**GaP (zinc blende): density controlled by biaxial strain in the (001) plane**

The target is a density of 4.07 g/cm³ for GaP (zinc blende), to within 0.01 g/cm³. The setting varied is biaxial strain in the (001) plane, and each run uses MACE-MPA-0 in MACE 0.3.16. The data cover the settings -1.5, -0.75, 0, +0.75 and +1.5 % and no others.

The search begins at 0 %, with a result of 4.00 g/cm³.

The value so far is too low. Since stretching a crystal usually lowers its density, the next setting is -0.75 %, on the side this points to. It gives 4.03 g/cm³.

Drawing a straight line through the two latest results puts the target near -1.75 %. At -1.5 %, the nearest setting, the result is 4.07 g/cm³.

With that, the result lies within the tolerance, and the search stops after three runs.